## Search over pressure for a target change in volume per atom in CaLaTi2O6 (Fm-3m)

Sought here is the pressure that gives CaLaTi2O6 (Fm-3m) a change in volume per atom of -0.88 % within 0.10 %. The values come from PBE in the unnamed plane-wave code. Runs are possible only at 1.5, 3, 4.5 and 6 GPa.

With 4.5 GPa as the starting point, the value is -2.35 %. That is too low, and one run does not show which way to go, so a second run follows at 1.5 GPa. It gives -0.82 %. The target of -0.88 % is met within the tolerance, and the search is complete after two runs. For exactly -0.88 %, interpolation gives about 1.62 GPa.